Screening crystals of space group R3m that contain sulfur for a chosen Fermi velocity

We search 10 crystals of space group R3m that contain sulfur for a Fermi velocity of 6.273 ×10⁵ m/s, within 0.200 ×10⁵ m/s, calculating one candidate after another with PBE in GPAW 26.7.0.

For all candidates the mean atomic mass is known in advance:

| candidate | mean atomic mass (u) |
|---|---|
| Mn2TeS | 67.38 |
| FeAgSO | 52.94 |
| AlAuSeS | 83.75 |
| InAuSeS | 105.71 |
| Sb2CS | 71.90 |
| AgRuSO | 64.25 |
| GaAuSeS | 94.43 |
| HgSnTeS | 119.74 |
| CuBiS2 | 84.16 |
| NaVS2 | 34.51 |

For crystals of space group R3m that contain sulfur, earlier results point to a pattern: when the mean atomic mass is higher, the Fermi velocity is mostly higher as well. We choose candidates with that in mind.

1. First up is AlAuSeS, which gives 4.375 ×10⁵ m/s.
2. Too low. We move to a higher mean atomic mass and take InAuSeS, with 105.71 u, which gives 5.235 ×10⁵ m/s.
3. Below the target, so a higher mean atomic mass is next: HgSnTeS with 119.74 u. Result: 6.199 ×10⁵ m/s.

So this crystal is the one we were looking for.